Among 8 crystals of the Cu3Au type, which one has a density of states near the Fermi level close to 1.70 states/eV per atom? We accept anything within 0.05 states/eV per atom. Each run is a vdW-DF-cx calculation in VASP. The table below lists the mean nearest-neighbour distance for each candidate. These values come from earlier calculations.

```
candidate  mean nearest-neighbour distance (Å)
ZrHg3                                   3.0973
Pt3Rh                                   2.7535
ZrIr3                                   2.7898
ZrAl3                                   2.8881
Ti3Sn                                   2.9107
Ti3Cu                                   2.7761
LaIn3                                   3.3356
Ti3Au                                   2.8449
```

We can lean on earlier results for crystals of the Cu3Au type. In those, the density of states near the Fermi level is mostly lower where the mean nearest-neighbour distance is larger. So we pick candidates with that in mind. The first candidate is ZrIr3. Its density of states near the Fermi level comes out at 0.68 states/eV per atom. We fell short. So we pick Pt3Rh, which has a smaller mean nearest-neighbour distance of 2.7535 Å. The result is 1.79 states/eV per atom. The last two results define a straight line. That line reaches the target near a mean nearest-neighbour distance of 2.7564 Å. So we take Ti3Cu, at 2.7761 Å, and get 1.67 states/eV per atom. Ti3Cu meets the target. It gives 1.67 states/eV per atom. The search took three runs.